Which of 10 crystals that contain indium has a band gap of 1.02 eV, within 0.04 eV? We calculate the band gap with LDA in SIESTA 5.4.2, one candidate at a time. The crystal structures were relaxed beforehand with r2SCAN, a different method from the one used for these calculations.

For every candidate, the mean atomic mass is already known. It is given in the following table.

| candidate | structure | mean atomic mass (u) |
|---|---|---|
| InSe | Pnnm | 97 |
| GaInAg2O4 | P-3m1 | 58 |
| InTe | Immm | 121 |
| Ga2In3Sb3As2 | R3m | 100 |
| In4As3P | P-43m | 89 |
| Sc2InN3 | Immm | 41 |
| AlGaInN3 | P6_3mc | 42 |
| Al5Ga3In4As6P6 | P1 | 60 |
| InAg2AuPd | R3m | 127 |
| InAuBi | P4/nmm | 174 |

We can narrow the search with a trend seen in earlier results for crystals that contain indium: those with a higher mean atomic mass mostly have a smaller band gap.

We begin with Ga2In3Sb3As2. Its band gap comes out as 0.00 eV. The value falls short of the target, so we go to a lower mean atomic mass. For Sc2InN3 (mean atomic mass 41 u), the result is 1.03 eV. This crystal is the one we were looking for, so the search ends after two runs.